At which biaxial strain in the (0001) plane does Al2InP3 (P3m1) reach a band gap of 1.20 eV, within 0.02 eV? We answer that by running PBE calculations in SIESTA 5.4.2. The runs are limited to -3.6, -2.4, -1.2 and 0 %, with nothing in between.

Our first run is at 0 %, and it comes out at 1.34 eV. Here the first run already used the outermost setting and landed too high. With only one side left to try, we take -2.4 %, and the result is 1.05 eV. A linear estimate based on the last two runs says about -1.2 %. The nearest setting we have is -1.2 %, giving 1.21 eV. So we're within the tolerance, and that ends the search.